We require a crystal, from 8 crystals of three elements, whose effective electron mass is 0.599 mₑ (tolerance 0.020 mₑ). Each candidate is calculated in turn with PySCF at the LDA level. Relaxed structures from rev-vdW-DF2 served as the starting point for these calculations. Earlier calculations give the following values of minimum direct gap for the candidates.

```
candidate  structure  minimum direct gap (eV)
W4Te7S            Pm                    0.709
Sc2Ge2Te5      P-3m1                    0.567
PtSn3Se8        C2/m                    0.677
Ge4SeS3           Pm                    1.058
BaSnCl4         R-3m                    3.674
MoTeSe        P6_3mc                    1.236
LiBiO2          P4mm                    1.641
Ge4Se3S         Pmm2                    0.613
```

Earlier results for crystals of three elements show that those with a larger minimum direct gap mostly have a larger effective electron mass. This guides the choice of candidates.

We began with BaSnCl4, which gives 0.709 mₑ. Since the value is too high, the search moves to a smaller minimum direct gap and takes LiBiO2 (1.641 eV), which yields 0.684 mₑ. The value exceeds the target. We therefore moved to MoTeSe, whose minimum direct gap is smaller at 1.236 eV, and obtained 0.532 mₑ. Search closed after three runs. On the results to date and the rule used to guide the search, the required crystal should have a minimum direct gap between 1.236 eV and 1.641 eV. None of the candidates not yet tried falls within that range. The nearest result was that of MoTeSe, at 0.532 mₑ.